Question: which of 11 phosphorus-doped crystals has a maximum gap near the Fermi level of 1.007 eV, within 0.060 eV? Maximum gap near the Fermi level was calculated one candidate at a time with PBE in the unnamed plane-wave code.

Earlier calculations give the following changes in volume per atom for the candidates:

<table>
<tr><th>candidate</th><th>crystal structure</th><th>defect</th><th>change in volume (%)</th></tr>
<tr><td>Al2CS</td><td>R3m</td><td>P-doped, cell of 64 atoms</td><td>1.298</td></tr>
<tr><td>Rb2NiTe2</td><td>Immm</td><td>P-doped, cell of 35 atoms</td><td>-1.037</td></tr>
<tr><td>Na2MgC2O6</td><td>R-3</td><td>P-doped, cell of 44 atoms</td><td>7.539</td></tr>
<tr><td>RbNaH2O2</td><td>Pm</td><td>P-doped, +1% biaxial strain in the (001) plane, cell of 36 atoms</td><td>4.523</td></tr>
<tr><td>SiC</td><td>R3m</td><td>P-doped, cell of 40 atoms</td><td>-0.510</td></tr>
<tr><td>Al2SbAs</td><td>P3m1</td><td>P-doped, cell of 36 atoms</td><td>-0.652</td></tr>
<tr><td>ZnCdAs4</td><td>F222</td><td>P-doped, cell of 24 atoms</td><td>-0.896</td></tr>
<tr><td>Zn3Be2Te3Se2</td><td>R3m</td><td>P-doped, cell of 30 atoms</td><td>-3.240</td></tr>
<tr><td>ZrHf3O8</td><td>P1</td><td>P-doped, cell of 24 atoms</td><td>4.064</td></tr>
<tr><td>V2Cd2O7</td><td>C2/m</td><td>P-doped, cell of 33 atoms</td><td>2.715</td></tr>
<tr><td>ScInSiGeO7</td><td>P1</td><td>P-doped, cell of 33 atoms</td><td>4.880</td></tr>
</table>

The choice is guided by earlier results for phosphorus-doped crystals, where a larger change in volume per atom mostly came with a larger maximum gap near the Fermi level. I started with P-doped ZnCdAs4. Result: 0.230 eV. That is below target. Next is P-doped V2Cd2O7, with a larger change in volume per atom of 2.715 %. Result: 0.966 eV. The answer is P-doped V2Cd2O7, with 0.966 eV against a target of 1.007 eV, after two runs.